So for SnO (P4/nmm), we're looking for the number of layers where the band gap comes out at 0.38 eV, within 0.09 eV. The runs are r2SCAN+D3(BJ), done in VASP. We can't pick any setting we like. We can run at 1, 2, 3 and 4 layers, and only there.

First run: 3 layers. Result: 0.63 eV.

We're above the target. Which way to move? One run can't say. So we try 1 layer, and get 3.42 eV.

The value went the wrong way. So we switch sides and run 4 layers. That comes out at 0.41 eV.

That is inside the tolerance. We end the search after three runs.